## The ionisation energy of films that contain phosphorus: finding a match to a target

One at a time, 12 films that contain phosphorus are calculated with PBEsol in VASP until one has an ionisation energy of 5.70 eV, within 0.03 eV. The table lists the band gap of each candidate from earlier calculations.

```
candidate,crystal structure,film,band gap (eV)
Ga5InP6(010),Cm,17.5 Å,0.927
Mg3P2(11-20),P-3m1,6.2 Å,0.660
ZnGaPS(11-20),R3m,7.6 Å,1.927
Al4AsP3(11-20),R3m,5.9 Å,0.283
SiGeP2(010),Cm,3.5 Å,0.530
Ga2InAs2P(11-20),P3m1,4.0 Å,1.650
AlIn4Sb2P3(010),R3m,8.6 Å,1.002
AlGa2P2N(11-20),P3m1,7.3 Å,1.359
Cd2PCl(11-20),P3m1,4.3 Å,1.950
AsP(11-20),R3m,9.1 Å,0.152
Al3Ga2As4P(100),I-4m2,8.0 Å,0.981
AlInP2(11-20),R3m,6.0 Å,0.564
```

For films that contain phosphorus, earlier results link a larger band gap to a higher ionisation energy in most cases, which guides the choice of candidate.

Calculated first, Ga5InP6(010) gives 5.29 eV. Too low. Moving to a larger band gap, the next candidate is ZnGaPS(11-20) (1.927 eV), which yields 5.71 eV. The search therefore ends here with the crystal sought.